The aim is the share of Br replaced by I at which Li4H8Br3ClO4 (Pm) has a band gap of 4.18 eV (tolerance 0.04 eV). Runs were done with PBEsol in SIESTA 5.4.2. There are no runs outside 0, 33.3, 66.7 and 100 %, so intermediate settings cannot be checked.

I began at 0 % and got 4.64 eV. Result of the first run is too high, and it was taken at the outermost setting. The search therefore continues on the only side left, with 66.7 %, giving 4.08 eV.

The target lies between the results at 0 % and 66.7 %, so next is 33.3 %: 4.19 eV. The target was 4.18 eV, and this result is within the tolerance, which ends the search. For exactly 4.18 eV, interpolation between the runs gives about 36.3 %.